**Which of the point defects in crystals that contain aluminium has the wanted maximum gap near the Fermi level**

The task is to find, among 11 point defects in crystals that contain aluminium, a crystal whose maximum gap near the Fermi level is 3.710 eV within 0.090 eV. Calculations with r2SCAN in VASP treat one candidate after another.

For each candidate, the distance to the site's neighbours is already known from previous calculations:

```
candidate	crystal structure	defect	mean distance to neighbours (Å)
AlInS3	P6_3/mmc	25% Sn	2.70
AlIn5N6	P3m1	C-doped, cell of 36 atoms	2.16
Al2InN3	P3m1	Hg-doped, cell of 48 atoms	2.22
AlGa3In2N6	Cm	Sn-doped, cell of 24 atoms	2.10
Al2AsP	Pm	16.7% S	2.45
YSc2Al2N5	R3m	O-doped, cell of 40 atoms	2.24
AlIn3As4	P-43m	Te-doped, cell of 32 atoms	2.86
AlBN2	R3m	Ga-doped, cell of 28 atoms	1.87
Al5As3P2	R3m	Si-doped, cell of 30 atoms	2.36
Al2SbP	R3m	Si-doped, cell of 28 atoms	2.41
Al5GaN6	Cm	16.7% O	2.00
```

Among point defects in crystals that contain aluminium, a larger distance to the site's neighbours has mostly gone with a smaller maximum gap near the Fermi level in earlier results, and the search uses this.

We begin with Al2AsP with 16.7% S. Its maximum gap near the Fermi level comes out as 1.510 eV.

The last value is too low. A smaller distance to the site's neighbours points to Al5GaN6 with 16.7% O, at 2.00 Å, which gives 2.865 eV.

This is too low, so a crystal with a smaller distance to the site's neighbours is next: Ga-doped AlBN2, with 1.87 Å. It gives 3.745 eV.

With a value this close to the target of 3.710 eV, this crystal is the answer, found after three runs.